Objective: a mean nearest-neighbour distance of 2.706 Å ± 0.001 Å for AlSb (zinc blende), reached by adjusting the biaxial strain in the (001) plane. Method: r2SCAN, run in VASP. The search is confined to 0, +1, +2 and +3 %, since runs are possible at these settings only.

The initial calculation is made at 0 % and returns 2.677 Å. Status: the value is too low. It is known that stretching a crystal usually moves its atoms apart. Setting +2 % lies on the side this indicates, and its result is 2.696 Å. Fitting a straight line to the last two results puts the target near +3.1 %. A run at +3 %, the nearest available setting, yields 2.706 Å. The search ends here, since the result is close enough to the target. Total: three runs.